## Finding the crystal among crystals of space group I4/mmm with the wanted minimum direct gap

Among 10 crystals of space group I4/mmm, we are looking for a minimum direct gap of 1.3 eV, within 0.2 eV, calculating one candidate after another with PBE+D3(BJ) in VASP 6.6.1. Before these calculations, we relaxed all structures with PBEsol. For guidance we have the mean atomic mass of all candidates, as follows:

| candidate | mean atomic mass (u) |
|---|---|
| Ba2PbO4 | 78 |
| Li5BrCl4 | 26 |
| Ag5BrCl4 | 76 |
| Rb2CdCl4 | 61 |
| Na5BrCl4 | 34 |
| Ba8P4H2O | 83 |
| Li3SbO4 | 26 |
| Ba8Bi4H2O | 130 |
| Ba8As4H2O | 94 |
| Bi2SO2 | 96 |

We lean on earlier results for crystals of space group I4/mmm, in which a higher mean atomic mass mostly goes together with a smaller minimum direct gap.

The first candidate is Li5BrCl4, and it gives 6.1 eV. That is too high, so we moved to a crystal with a higher mean atomic mass: Bi2SO2, at 96 u. It gives 1.6 eV. The value is too high, so we went for Ba8Bi4H2O, which has a higher mean atomic mass of 130 u. It gives 0.5 eV. Here is where things stand: no remaining candidate has a mean atomic mass between 96 u and 130 u, which is the window the results and the search rule point to. The nearest value we found was 1.6 eV, for Bi2SO2. That closes the search.